We search 10 point defects in crystals that contain niobium for a change in volume per atom of -0.6 % within 0.1 %. The change in volume per atom of each candidate is calculated separately with PBE+D3(BJ) in VASP.

Earlier calculations provide the distance to the site's neighbours for every candidate. The following table collects these values.

| candidate | crystal structure | defect | mean distance to neighbours (Å) |
|---|---|---|---|
| NbMoSe4 | P-6m2 | 2.78% As | 2.58 |
| NbTeSe | P-3m1 | Sb-doped, cell of 24 atoms | 2.78 |
| NbSeS | P-6m2 | Mo-doped, cell of 24 atoms | 2.44 |
| NbSnS4 | P-3m1 | 25% Sb | 2.93 |
| NbMoSeS3 | P3m1 | Te-doped, cell of 24 atoms | 2.70 |
| NbWSe4 | Pmma | As-doped, cell of 24 atoms | 2.56 |
| Nb2W2Se7S | Pm | 14.3% Sb | 2.94 |
| Nb2SeS3 | P3m1 | 25% Ta | 2.53 |
| Nb2CS2 | R-3m | 12.5% Ta | 2.34 |
| NbMoSe3S | P3m1 | P-doped, cell of 24 atoms | 2.44 |

We rely on a trend found in earlier results for point defects in crystals that contain niobium. A larger distance to the site's neighbours there mostly comes with a larger change in volume per atom. This trend informs which candidate to try.

The first calculation, for Sb-doped NbTeSe, gives 0.8 %. This result is too high, so the next candidate should have a smaller distance to the site's neighbours. It is NbMoSe4 with 2.78% As, with a distance to the site's neighbours of 2.58 Å, and gives -0.4 %. From a straight line through the last two results, the target lies at a distance to the site's neighbours of about 2.55 Å. The next candidate is As-doped NbWSe4, with 2.56 Å. Its result is -0.6 %. The result agrees with the target of -0.6 % within the tolerance. This crystal is the one looked for.